## Determination of the share of Ge replaced by C at which Si2GeSn (Cm) attains a prescribed mean nearest-neighbour distance

The aim is to identify the share of Ge replaced by C for which the mean nearest-neighbour distance of Si2GeSn (Cm) equals 2.1067 Å to within 0.0200 Å. This is addressed by calculations with CP2K at the rev-vdW-DF2 level. Runs are possible at 0, 33.3, 66.7 and 100 % only, and no other settings were considered.

The initial run is performed at 33.3 % and gives 2.3451 Å.

With the value too high and the direction of change not yet known, a second setting, 100 %, is tried. This gives 2.0973 Å. Since the deviation from 2.1067 Å is within the tolerance, this setting was accepted and the search was terminated after two runs.